The task was to identify which of 9 crystals of space group I-4m2 has a band gap of 0.9 eV within 0.1 eV. The band gap was computed successively for individual candidates with PBE in Elk 10.4.9. All structures used here were relaxed beforehand with PBEsol. The known values of the mean atomic mass for the candidates are given in the following table.

| candidate | mean atomic mass (u) |
|---|---|
| In2CuAsS2 | 72 |
| Ga3As2P | 65 |
| NaLu2AgO4 | 68 |
| Ga2InSb3 | 103 |
| In2CuSbS2 | 80 |
| Si3GeSn2 | 66 |
| Si2PbC3 | 50 |
| AlIn2Sb3 | 104 |
| AlIn2Sb2N | 86 |

Among crystals of space group I-4m2, a higher mean atomic mass has mostly been found together with a smaller band gap in earlier results, and the selection of candidates was guided accordingly.

For In2CuSbS2, the first candidate, the calculation yields 0.0 eV. The value lies below the target. The next candidate, Si2PbC3, has a lower mean atomic mass of 50 u and gives 1.1 eV. To lower the result, we selected a crystal with a higher mean atomic mass: Ga3As2P, at 65 u. Its calculation yields 0.9 eV. As this value matches the target within the tolerance, the search ends with this crystal, after three runs in total.